Goal: find which of 14 films with (10-10) faces has an ionisation energy of 5.77 eV, within 0.06 eV. The ionisation energy is calculated for one candidate at a time with r2SCAN in GPAW.

Band gap of each candidate, from earlier calculations:

```
candidate          crystal structure    film  band gap (eV)
Mg4PBr5(10-10)                 P-62m  13.6 Å          2.927
BN(10-10)                   wurtzite   4.4 Å          5.056
InSb(10-10)                 wurtzite   8.0 Å          0.958
CdS(10-10)                 NiAs type   9.9 Å          1.068
Mg3Se2S(10-10)                 P-3m1  13.1 Å          1.257
Cs2MgCdBr6(10-10)              P-3m1   6.6 Å          4.186
Zr2HfS6(10-10)                 P-3m1   8.1 Å          1.567
MgO(10-10)                  wurtzite   5.7 Å          3.590
CdTe(10-10)                 wurtzite   7.9 Å          1.788
ZnS(10-10)                  wurtzite   9.8 Å          2.825
InAs(10-10)                 wurtzite  14.9 Å          0.711
GaSb(10-10)                 wurtzite   3.7 Å          1.507
GaAs(10-10)                 wurtzite  13.7 Å          1.264
ZnTe(10-10)                   P6_3mc  11.1 Å          1.760
```

In films with (10-10) faces, band gap is a useful guide, since earlier results mostly pair a larger band gap with a higher ionisation energy.

A first calculation for InSb(10-10) gives 4.81 eV. To raise the result, the next crystal has a larger band gap: Mg4PBr5(10-10), at 2.927 eV. Its calculation gives 5.79 eV. Close enough to 5.77 eV, so this crystal is the one looked for.